### Tuning the band gap of LaYTa2O8 (C2) through the biaxial strain in the (001) plane

The question was at which biaxial strain in the (001) plane the band gap of LaYTa2O8 (C2) reached 3.97 eV, within 0.01 eV. We answered it with PBEsol calculations in CP2K. We did not relax the structures here. That had been done earlier with r2SCAN. Runs were possible only at -1, 0, +1 and +2 %.

First we tried 0 %. That gave 3.99 eV.

That was too high. One run did not show which way to go, so we tried +1 %. It gave 4.02 eV.

A linear estimate put the target at about -0.7 %. The next run used -1 %, the nearest setting. Result: 3.97 eV.

The target was 3.97 eV, and this result fell within the tolerance. The search ended.